Finding a crystal of chosen volume per atom among crystals that contain germanium

One candidate at a time, the volume per atom of 11 crystals that contain germanium is calculated with SevenNet-l3i5 in SevenNet 0.13.0 until one comes to 25.093 Å³ within 0.500 Å³.

Known values of mean atomic mass for all candidates are as follows.

```
candidate      structure  mean atomic mass (u)
MgGeO3                Cm                 28.99
SrGeH2O4           I-42d                 28.28
VFeCoGe            F-43m                 59.59
Zn3Si2GeP6            C2                 42.57
ZnAg2GeSe2S2        Fmm2                 71.98
Ge5Pb3              C222                123.09
RuGe3O8             Immm                 37.25
Si16GeC3              P1                 27.90
SiGeSnN4      I2_12_12_1                 39.35
AlCuGeAs2           Pmmm                 62.60
Si7Ge9              P3m1                 53.14
```

For crystals that contain germanium, earlier data link a higher mean atomic mass to a larger volume per atom in most cases, and this steers the selection.

A first calculation, for AlCuGeAs2, gives 20.748 Å³.

That is too low. The next candidate has a higher mean atomic mass: ZnAg2GeSe2S2 (71.98 u), which gives 23.880 Å³.

The result falls short, so a higher mean atomic mass is tried: Ge5Pb3, at 123.09 u, gives 24.818 Å³.

That matches the target of 25.093 Å³ within the tolerance, so this is the crystal looked for, found after three runs.